Setting the pressure to get the target maximum atomic spin moment for NaMo2O4 (I4_1/amd)

I wanted to find the pressure at which NaMo2O4 (I4_1/amd) has a maximum atomic spin moment of 1.794 μB (tolerance 0.010 μB), so I ran VASP with r2SCAN at several settings. The atomic positions and cells were taken from a prior PBEsol relaxation. Runs are possible only at 0, 3, 6 and 9 GPa.

Starting at 9 GPa, I got a value of 1.572 μB.

The value from my first run was too low, and that run had used the last setting available in that direction. That left one side only, so I tried 6 GPa and got 1.640 μB.

Following a straight line through the last two results, I expected the target near −0.8 GPa. So I tried 0 GPa, the nearest setting, and got 1.793 μB.

That falls within the tolerance, so I did not need further runs. It took three runs in all.